Finding the share of S replaced by O that gives Hf2SnS6 (single layer) a chosen lattice parameter b

For Hf2SnS6 (single layer) we are looking for the share of S replaced by O that gives a lattice parameter b of 18.0968 Å, with a tolerance of 0.1000 Å. The calculations use MACE-MPA-0+D3(BJ) in MACE. Keep in mind that runs are possible only at 0, 16.7, 50, 83.3 and 100 %, and at no other setting.

First we try 100 %. The result is 16.9289 Å. Starting at the edge of the available settings gave a value below what we want. Nothing lies past that edge, so the search can only continue inward, with 83.3 %. That run gives 17.1733 Å. If we draw a straight line through the last two points, it hits the target near 20 %. So we run at 16.7 %, the closest available setting, and get 18.3534 Å. We know the answer lies somewhere between 16.7 % and 83.3 %. So we pick 50 % in that range and get 18.0303 Å. This result is close enough to the target of 18.0968 Å, which ends the search. Interpolating between the runs, the value of exactly 18.0968 Å would sit at about 43.1 %.